The task is to find the biaxial strain in the (0001) plane at which the mean nearest-neighbour distance of LaPt2B (P6_222) reaches 2.3962 Å, within 0.0004 Å. We answer this with PBE calculations in SIESTA. Runs are limited to 0, +1.5, +3 and +4.5 %, and no other setting can be chosen.

The first run, at 0 %, gives 2.3786 Å. So far the result is too low, and stretching a crystal usually moves its atoms apart. The search therefore moves to +1.5 %, on the side that corrects this, and obtains 2.3913 Å. The result moved toward the target without reaching it, so the next run goes further, to +4.5 %, and gives 2.3962 Å. Since this is close enough to 2.3962 Å, within the tolerance, no further runs are needed. The search took three runs in total.